The strain along [110] under uniaxial stress at which Li3Sb (Fm-3m) reaches a target minimum direct gap

At which strain along [110] under uniaxial stress does the minimum direct gap of Li3Sb (Fm-3m) come to 3.240 eV, within 0.003 eV? We determine this with G0W0@PBEsol in VASP 6.6.1. A relaxation with PBEsol provides the crystal structures used here. The available settings are -1.6, -0.8, 0, +0.8 and +1.6 %, and no others.

The search begins at 0 %, where the result is 3.224 eV.

The value is too low. With only one run we cannot tell the direction, so we try −0.8 % as well and obtain 3.242 eV.

With this value inside the tolerance, no further run is needed.

An interpolation between the runs places exactly 3.240 eV at about −0.711 %.